### Adjustment of strain along [010] under uniaxial stress to reach a prescribed transverse strain for ZrHfO4 (Pc)

The strain along [010] under uniaxial stress at which the transverse strain of ZrHfO4 (Pc) reaches -0.30 % within 0.06 % is sought. It is determined by PBE calculations with VASP. The settings available for runs are limited to -2, -1, +1 and +2 %.

A first run is made at +2 %, giving -0.56 %. It is known that a crystal that is stretched in one direction usually shrinks across it. With the current value too low, +1 % was therefore chosen next, and -0.29 % was obtained. Since the target is reached within the tolerance, the search is complete.